Finding the strain along [11-20] under uniaxial stress that gives BN (P6_3/mmc) a target uniaxial stress

The task was to determine at which strain along [11-20] under uniaxial stress BN (P6_3/mmc) has a uniaxial stress of −18.1 GPa to within 2.0 GPa. I answered it with rev-vdW-DF2 runs in VASP. In this setup, runs are possible only at -2, -1, +1 and +2 %.

Starting point: +2 %, result 15.9 GPa. So far the result is too high. It is known that more stretching needs more tensile stress. On that basis I continued with +1 %, which gave 8.2 GPa. The linear estimate from the two latest runs is −2.4 %. Taking the nearest setting, −2 %, I obtained −17.5 GPa. The result lies within the tolerance of the target, so no further runs are needed.